Which biaxial strain in the (0001) plane brings the density of Zr2Ti2CN3 (R-3m) to 6.291 g/cm³, within 0.009 g/cm³? Calculations with PBEsol, done in CP2K, settle this. Only the settings -0.75, 0, +0.75 and +1.5 % can be computed.

Start at -0.75 %. The run gives 6.411 g/cm³. The value is too high. We know that stretching a crystal usually lowers its density. So we move to 0 %. The result is 6.353 g/cm³. Drawing a straight line through the last two results points to about +0.80 %. The next run is at +0.75 %, the nearest possible. It gives 6.290 g/cm³. This lies within the tolerance. The search is complete after three runs.